We seek the strain along [11-20] under uniaxial stress that brings the mean nearest-neighbour distance of YAgGe (P-62m) to 2.786 Å. The tolerance is 0.002 Å. Calculations use PET-OMat-S in UPET. Calculations are available only at -3, -2, -1 and 0 %.

We start at −2 %. This gives 2.798 Å. The current result is too high. It is known that stretching a crystal usually moves its atoms apart. The search therefore moves to −3 %, which gives 2.785 Å. This is within the tolerance of the target, so the search stops.